**CsPbBr3 (cubic perovskite): finding the pressure that gives the wanted minimum direct gap**

The task is to find the pressure that brings the minimum direct gap of CsPbBr3 (cubic perovskite) to 1.61 eV, within 0.02 eV. Calculations with PBE in VASP answer it. At present the workflow accepts just the settings 0, 0.5, 1 and 2 GPa.

Our first run uses 0 GPa and returns 1.79 eV. At the outermost setting the first run gives a value that is too high. The remaining candidates all lie on one side, and the next run, with 1 GPa, gives 1.62 eV. This lies within the tolerance, and the search closes after two runs.